This report tracks a search among 9 crystals of three elements for a mean nearest-neighbour distance of 2.020 Å within 0.040 Å, using r2SCAN in VASP, one candidate per run. Known mean atomic masses of the candidates:

| candidate | structure | mean atomic mass (u) |
|---|---|---|
| Fe3SO6 | R3 | 29.56 |
| Ge2PbTe3 | P-3m1 | 122.54 |
| Zr5Sn3O | P6_3/mcm | 92.03 |
| YAl3O6 | C2/m | 26.58 |
| TaNb2P3 | C2/m | 76.61 |
| HfSnO4 | P-4m2 | 60.20 |
| Si3GeO8 | C2 | 23.74 |
| AuSi2N3 | Cmc2_1 | 49.19 |
| SrIn2As2 | P6_3/mmc | 93.42 |

Earlier results for crystals of three elements show that those with a higher mean atomic mass mostly have a larger mean nearest-neighbour distance. This guides the choice. The first candidate is AuSi2N3, with a mean nearest-neighbour distance of 1.812 Å. Too low. We move to a higher mean atomic mass and take HfSnO4 (60.20 u), which gives 2.030 Å. The target of 2.020 Å is met, and the search ends with this crystal.